Task: tune the pressure until AlBiO3 (cubic perovskite) has a volume per atom of 10.34 Å³, within 0.02 Å³. All runs are PBEsol+D3(BJ) in GPAW. The available settings are limited to 0, 2, 4, 6 and 8 GPa, and the answer must be sought among these.

Run 1 at 0 GPa gives 10.44 Å³.

With the value too high and knowing that pressure lowers the volume per atom, we step over to 2 GPa. That run gives 10.34 Å³.

That matches 10.34 Å³ within the tolerance. Search finished.